Which of these 10 crystals of space group P31m has a minimum direct gap of 1.28 eV, within 0.07 eV? To find out, we calculate the minimum direct gap candidate by candidate, with PBEsol in VASP 6.6.1. From earlier calculations, the volume per atom of each candidate is already known. The values are listed below.

```
candidate   volume per atom (Å³)
Cd6TeS5                     26.2
Sc2AlGa3N6                  12.1
AlGa5P6                     20.2
AlGa5As6                    22.7
Na6S5O                      20.8
AlGa5N6                     11.2
Cd3SeS2                     25.9
AlGa2In3P6                  22.7
Sc2Al3InN6                  12.5
MgZn3Cd2S6                  21.5
```

For crystals of space group P31m, earlier results suggest a simple trend: the volume per atom and the minimum direct gap tend to move in opposite directions, so a larger volume per atom mostly means a smaller minimum direct gap. We let this trend guide the search.

1. The first candidate is Sc2AlGa3N6, and its minimum direct gap comes out as 2.47 eV.
2. We are above the target, and a crystal with a larger volume per atom comes next: Na6S5O, at 20.8 Å³. Its result is 1.27 eV.

That matches the target of 1.28 eV, so this is the crystal we wanted, and the search is complete after two runs.